At what biaxial strain in the (10-10) plane is the in-plane stress of Li2MgPb (P6_3/mmc) equal to −0.7 GPa, within 0.2 GPa? We settle this with r2SCAN calculations in VASP 6.6.1. Keep in mind that the runs are limited to -2.4, -1.2, +1.2 and +2.4 %.

The first run, at +1.2 %, gives 0.7 GPa.
The current value is too high. From physics, more stretching needs more tensile stress, so the search moves on to −2.4 %. The result is −1.7 GPa.
From a linear estimate, the target should lie near −0.9 %. The closest setting available is −1.2 %, giving −0.8 GPa.
That is within the tolerance, so the search ends here after three runs.